At which strain along [1-100] under uniaxial stress does the uniaxial stress of GaInN2 (P3m1) reach 2.36 GPa, within 0.40 GPa? Calculations with PBE in VASP answer this. Only the values -2.4, -1.2, +1.2 and +2.4 % can be sampled in the calculations.

We start at −1.2 %. The result is −2.23 GPa. The value is too low at this point. We moved to +1.2 %, since more stretching needs more tensile stress. The new value is 2.22 GPa. The result is within the tolerance, so the search stops. In total we made two runs.